The task is to find, among 10 crystals of space group Imm2, one with a minimum optical phonon frequency of 235 cm⁻¹ within 5 cm⁻¹. The minimum optical phonon frequency is calculated with PBE in VASP 6.6.1, candidate by candidate.

Earlier calculations have already provided the bulk modulus of every candidate:

| candidate | bulk modulus (GPa) |
|---|---|
| Ga2In3As4P | 54.72 |
| In5AsP4 | 58.83 |
| Ga2In3As2P3 | 59.71 |
| TaVP2 | 184.58 |
| Zn5TeSeS3 | 61.00 |
| VWN2 | 355.95 |
| In3AsP2 | 54.99 |
| Ga5Sb2As2P | 55.20 |
| Al5P4N | 92.13 |
| Al3SbAsP | 64.43 |

For crystals of space group Imm2, earlier results link a higher bulk modulus mostly to a higher minimum optical phonon frequency. The next candidate is chosen accordingly.

Al3SbAsP comes first and gives 73 cm⁻¹.

This is too low, so next is a crystal with a higher bulk modulus: VWN2, with 355.95 GPa. It gives 235 cm⁻¹.

This crystal fits the target within tolerance, so the search stops here.